Screening electron affinities of films that contain oxygen

Using PW91 in SIESTA, candidates from 8 films that contain oxygen are calculated one after the other until one has an electron affinity within 0.10 eV of 2.60 eV. No relaxation was part of these runs. The structures had already been relaxed with PBE. Band gaps for each candidate, from earlier calculations:

```
candidate          crystal structure    film  band gap (eV)
LiAlO2(001)                 P4_12_12   7.9 Å            3.8
CsClO3(100)                   Pmn2_1   6.6 Å            5.6
Ti2N2O(010)                   Cmc2_1   9.1 Å            2.0
GeSnO4(010)                     Cmmm  10.0 Å            0.7
ZnBeO2(11-20)                   P3m1   4.5 Å            2.8
LiO(11-20)                  P6_3/mmc   4.7 Å            1.8
AlInCdO4(11-20)                  R3m   6.7 Å            1.2
Li3Al2GaO6(10-10)               P31m   9.3 Å            2.0
```

Guiding the choice: in earlier results for films that contain oxygen, those with a larger band gap mostly had a smaller electron affinity.

Starting with Ti2N2O(010), the result is 2.41 eV. Since this falls short, a candidate with a smaller band gap is chosen: LiO(11-20) (1.8 eV), which returns 2.60 eV. That matches the target within tolerance, and the search ends with this crystal.